Using HSE06 in the unnamed plane-wave code, we look for the biaxial strain in the (100) plane at which NbAs (I4_1md) has a strain normal to the plane of 1.18 %, give or take 0.20 %. The workflow supports runs at -2.4, -1.2, +1.2 and +2.4 % and at no other settings.

Our first run is at −2.4 % and gives 2.31 %. So far the result is too high. We know that a crystal that is stretched in a plane usually gets thinner across it, and that points the search toward +1.2 %. The run with +1.2 % gave −1.06 %. Following a straight line through the last two runs, the target falls at about −1.2 %. So the next run is at −1.2 %, the nearest available setting, giving 1.13 %. That falls within the tolerance, which finishes the search after three runs.

For reference, here are all the runs described above, in the order we made them.

```
strain (%),normal strain (%)
-2.4,2.31
1.2,-1.06
-1.2,1.13
```